This page follows a search among 15 crystals with the half-Heusler structure for a lattice parameter a of 6.14 Å, within 0.05 Å. Each candidate gets its own PET-OMat-S calculation in UPET 0.3.1.

The following table gives the mean atomic mass, known in advance, for each candidate.

<table>
<tr><th>candidate</th><th>mean atomic mass (u)</th></tr>
<tr><td>MgAuN</td><td>78.43</td></tr>
<tr><td>YPdBi</td><td>134.77</td></tr>
<tr><td>RuMoSi</td><td>75.03</td></tr>
<tr><td>YNiBi</td><td>118.86</td></tr>
<tr><td>CePdBi</td><td>151.84</td></tr>
<tr><td>NiIrSi</td><td>93.00</td></tr>
<tr><td>TiPdGe</td><td>75.64</td></tr>
<tr><td>ScNiBi</td><td>104.21</td></tr>
<tr><td>YPtBi</td><td>164.32</td></tr>
<tr><td>ErNiSb</td><td>115.90</td></tr>
<tr><td>LiCeBi</td><td>118.68</td></tr>
<tr><td>GdNiSb</td><td>112.57</td></tr>
<tr><td>ZrPdGe</td><td>90.09</td></tr>
<tr><td>ZrPtSi</td><td>104.80</td></tr>
<tr><td>LiMgSb</td><td>51.00</td></tr>
</table>

Among crystals with the half-Heusler structure, a higher mean atomic mass mostly goes with a larger lattice parameter a, according to earlier results. This guides which candidate we try. We begin with TiPdGe and obtain a lattice parameter a of 5.96 Å. The result is too low. Next comes ZrPdGe, whose mean atomic mass is higher at 90.09 u, and it yields 6.17 Å. This crystal matches the target of 6.14 Å, and the search ends.